## Searching over biaxial strain in the (0001) plane for a target density in GaAlP2 (P3m1)

I looked for the biaxial strain in the (0001) plane at which GaAlP2 (P3m1) has a density of 3.220 g/cm³, allowing 0.010 g/cm³ either way, and used PET-MAD-S 1.6 in UPET for every run. The settings are limited to -2, -1, 0, +1 and +2 %, so any run has to use one of them.

My first run was at +2 %. It gave 3.121 g/cm³.

The current value is too low. Stretching a crystal usually lowers its density, so I chose 0 % as the next setting. It gave 3.224 g/cm³.

Since this lies within the tolerance, no further runs were needed. The search took two runs in total.